For Al2AsP (R3m), the biaxial strain in the (0001) plane is sought at which the density equals 3.106 g/cm³ to within 0.009 g/cm³. The calculations employ PBE and were run in VASP. The runs are restricted to -3, -2, -1 and 0 %, and no other settings are available.

The initial run was made at −3 % and produced 3.132 g/cm³.

It is established that stretching a crystal usually lowers its density. Given that the value so far is too high, the next setting to examine is −1 %, and its result is 3.039 g/cm³.

A straight line through the last two runs reaches the target at about −2.4 %. The nearest available setting is −2 %, which gave 3.085 g/cm³.

The available settings do not permit a result within the tolerance. The results for −3 % and −2 %, which are adjacent, bracket the target of 3.106 g/cm³ without either falling inside the tolerance. The setting −2 % comes nearest, with 3.085 g/cm³, and linear interpolation gives an estimate of about −2.4 % for the target.